The question was at which biaxial strain in the (001) plane the minimum direct gap of Si2N2O (Cmc2_1) came to 5.34 eV, within 0.01 eV. This was answered by revPBE+D3(BJ) calculations in CP2K. We could run the calculations at -0.5, 0, +0.5 and +1 %, and at no other settings.

Run 1 was made at +0.5 % and gave 5.42 eV.

Since the value was too high and one run gave no direction, the next run was placed at -0.5 %. Result: 5.58 eV.

A linear estimate placed the target at about +1.00 %. The run was made at +1 % instead, as the nearest possible setting, and gave 5.34 eV.

This result was close enough to the target of 5.34 eV, within the tolerance, and the search was finished.